**Setting the volume per atom of Cd8Te5Se3 (Pm) by strain along [010] under uniaxial stress**

This memo tracks a search on Cd8Te5Se3 (Pm). The strain along [010] under uniaxial stress is varied until the volume per atom is 32.369 Å³ within 0.020 Å³. All runs use r2SCAN in VASP 6.6.1. The calculations cover -3.6, -2.4, -1.2 and 0 %. No other settings are available.

At 0 %, the first calculation gives 32.792 Å³. The value so far is too high. Since stretching a crystal usually gives it more volume, the next setting is −1.2 %. It gives 32.664 Å³. The last two points, joined by a straight line, hit the target near −4.0 %. Next run: −3.6 %. Result: 32.379 Å³. The result is close enough to 32.369 Å³. The search ends here, after three runs.